Aim: find which of 13 crystals of space group P4/mmm reaches a density of 6.60 g/cm³, give or take 0.30 g/cm³. Method r2SCAN, program unnamed, one crystal at a time. The mean atomic mass is already known for every candidate:

```
candidate  mean atomic mass (u)
Li6BrClO2                  18.9
SrTi2PbO6                  48.7
TiAl2Pt                    74.2
Zn3Ni                      63.7
AlInPt5                   159.6
Li2MgHg                    59.7
TiSF2                      29.5
ZrHfSiB                    77.2
SnPbTeSe                  133.1
LuAlBi2O6                  71.6
FeNi                       57.3
Ti6AlInC2                  45.3
Cd2AgCCl                   76.0
```

My choice follows earlier results for crystals of space group P4/mmm, in which a higher mean atomic mass mostly came with a higher density.

I begin with LuAlBi2O6 and get 9.25 g/cm³.

Too high. I switch to a lower mean atomic mass, choosing Ti6AlInC2 at 45.3 u: 5.09 g/cm³.

The linear estimate from the last two results is a mean atomic mass of roughly 54.8 u. The closest remaining candidate is FeNi, at 57.3 u. Result: 8.52 g/cm³.

A straight line through the last two results puts the target at a mean atomic mass of about 50.6 u. Of the candidates left, SrTi2PbO6 is nearest (48.7 u), and it gives 6.70 g/cm³.

It matches 6.60 g/cm³ within the tolerance, so this is the crystal I wanted.